ZnHgSe2 (Pna2_1): setting the band gap by means of the thickness of a film with (100) faces

The question is at which thickness of a film with (100) faces the band gap of ZnHgSe2 (Pna2_1) reaches 1.7 eV, within 0.1 eV. Calculations with r2SCAN in the unnamed code provide the answer. Only the settings 3.6, 7.2, 10.7 and 14.3 Å can be examined, as the runs are restricted to these values.

The value obtained at 10.7 Å, the starting point, is 1.2 eV. This is too low, and a single run does not show in which direction to move, so a second calculation is made at 3.6 Å. It gives 1.7 eV. After two runs, the setting 3.6 Å gives 1.7 eV, which satisfies the target.